At which biaxial strain in the (001) plane does the mean nearest-neighbour distance of HfTi2WO8 (Pmmm) reach 2.0371 Å, within 0.0010 Å? This was determined by PET-OMat-S calculations in UPET. The setting may take the values 0, +0.8, +1.6 and +2.4 % and no others.

The search begins at 0 %, where the result is 2.0176 Å. The result up to this point is too low. Given that stretching a crystal usually moves its atoms apart, the setting +0.8 % is taken next, and it gives 2.0277 Å. A linear estimate from the last two results places the target near +1.54 %, so the next run is made at +1.6 %, yielding 2.0368 Å. This value meets the target within the tolerance, and the search is therefore complete.